The question here is which of 9 crystals of space group P4_322 has a lattice parameter a of 6.23 Å, to within 0.02 Å. We calculate the lattice parameter a for one candidate at a time with PBE+U in VASP.

For every candidate, the mean atomic mass is known in advance and is listed below.

```json
[
  {"candidate": "LiNbNiO4", "mean atomic mass (u)": 31.79},
  {"candidate": "NaVSbO4", "mean atomic mass (u)": 37.10},
  {"candidate": "MnHgSbO4", "mean atomic mass (u)": 63.04},
  {"candidate": "NaTaNiO4", "mean atomic mass (u)": 46.66},
  {"candidate": "VHgSbO4", "mean atomic mass (u)": 62.47},
  {"candidate": "NaMnSbO4", "mean atomic mass (u)": 37.67},
  {"candidate": "LiVCdO4", "mean atomic mass (u)": 33.47},
  {"candidate": "LiNbCoO4", "mean atomic mass (u)": 31.82},
  {"candidate": "ZnCrHgO4", "mean atomic mass (u)": 54.57}
]
```

Among crystals of space group P4_322, a higher mean atomic mass has mostly gone with a larger lattice parameter a in earlier results. We use this to choose the next candidate.

1. The first candidate is LiNbCoO4, and its lattice parameter a comes out as 6.16 Å.
2. Too low, then, so we look for a higher mean atomic mass and pick NaVSbO4 (37.10 u). The result is 6.42 Å.
3. The last two results, taken on a straight line, reach the target at a mean atomic mass of approximately 33.24 u. The candidate closest to this value is LiVCdO4 (33.47 u), for which the result is 6.22 Å.

That matches the target of 6.23 Å, and the search stops after three runs.